Search among crystals of space group P4/mmm for a wanted maximum zone-centre phonon frequency without LO shift

The question was which of 11 crystals of space group P4/mmm would give a maximum zone-centre phonon frequency without LO shift of 645.5 cm⁻¹, with a tolerance of 20.0 cm⁻¹. Candidates were calculated one after the other with SevenNet-l3i5 in SevenNet.

Before the search began, we collected the volume per atom of each candidate from earlier calculations, as shown in the table.

```
candidate,volume per atom (Å³)
Zr2SnPbO6,14.85
Ti2GePbO6,12.13
TiAl,16.22
CaZr2SnS6,24.73
ZnPt,14.67
Al4CuIr,17.02
KLaSn2O6,13.84
Y2ScAlO6,11.66
SrCaNb2O6,13.48
LiLaRu2O6,12.32
ZrAl,19.39
```

For crystals of space group P4/mmm, earlier results had shown that the volume per atom and the maximum zone-centre phonon frequency without LO shift mostly moved in opposite directions, with a larger volume per atom giving a lower maximum zone-centre phonon frequency without LO shift. We relied on this when choosing.

The search began with CaZr2SnS6. Its maximum zone-centre phonon frequency without LO shift was calculated as 432.2 cm⁻¹. The result was below the target, and we moved to a smaller volume per atom with ZrAl (19.39 Å³), which gave 280.9 cm⁻¹. ZrAl did not follow the rule of thumb, and its result ended further from the target. The volume per atom therefore did not fully decide the outcome, and we carried on. With the result too low, we chose SrCaNb2O6, whose volume per atom of 13.48 Å³ was smaller. Its calculation gave 665.5 cm⁻¹. With 665.5 cm⁻¹, SrCaNb2O6 met the target, and the search ended after three runs.